**Search among crystals that contain palladium for a target mean nearest-neighbour distance**

The task is to find which of 11 crystals that contain palladium has a mean nearest-neighbour distance of 2.39 Å, within 0.02 Å. The mean nearest-neighbour distance is calculated for one candidate at a time, with PBEsol in the unnamed plane-wave code.

The following table gives the mean atomic mass of each candidate, known beforehand.

```
candidate     structure  mean atomic mass (u)
AuPd             P4/mmm                 151.7
Hf2Pd            I4/mmm                 154.5
CoPd3Si2Ge2          Pm                  72.5
Co2PdIrSi4           Pm                  66.1
PdSn             P6/mmm                 112.6
Ta3Pd             Pm-3n                 162.3
InCuPd2          I4/mmm                  97.8
PdPtSi2          Pmn2_1                  89.4
BePd          CsCl type                  57.7
Au3Pd        Cu3Au type                 174.3
NiPd2Sn          P4/mmm                  97.6
```

Among crystals that contain palladium, a higher mean atomic mass mostly goes with a larger mean nearest-neighbour distance. The search uses this to pick candidates.

The search starts with AuPd. The result is 2.81 Å. Too high a value calls for a lower mean atomic mass. The next candidate is Co2PdIrSi4, at 66.1 u. The result is 2.31 Å. A linear estimate gives about 79.8 u for the mean atomic mass. Among the remaining crystals, CoPd3Si2Ge2 at 72.5 u is nearest. It gives 2.39 Å. The result matches the target of 2.39 Å within the tolerance. The search ends with this crystal.